## Search over strain along [001] under uniaxial stress for a chosen density of Co3PtSi2Ge2 (Pm)

r2SCAN calculations in VASP are used to find the strain along [001] under uniaxial stress at which Co3PtSi2Ge2 (Pm) has a density of 9.096 g/cm³, to within 0.006 g/cm³. Calculations can be done at -2, -1, 0, +1 and +2 % only.

At +2 % the calculation gives 9.060 g/cm³. Current value: too low. It is known that stretching a crystal usually lowers its density. This points to +1 % as the next setting, and it gives 9.095 g/cm³. That is near enough to 9.096 g/cm³, so the search ends after two runs.